This section determines the biaxial strain in the (010) plane at which Cd4SiGeO8 (P2/m) attains a density of 7.025 g/cm³, within 0.010 g/cm³, using HSE06 calculations carried out in VASP. Calculations are available at 0, +0.8, +1.6 and +2.4 % and at no other settings.

A first calculation is made at +2.4 % and returns 6.954 g/cm³. The value so far is too low. Since stretching a crystal usually lowers its density, the next setting is +1.6 %, which gives 7.032 g/cm³.

With this result inside the tolerance, the search stops here, having taken two runs. Between the calculated points, interpolation gives about +1.672 % as the setting for exactly 7.025 g/cm³.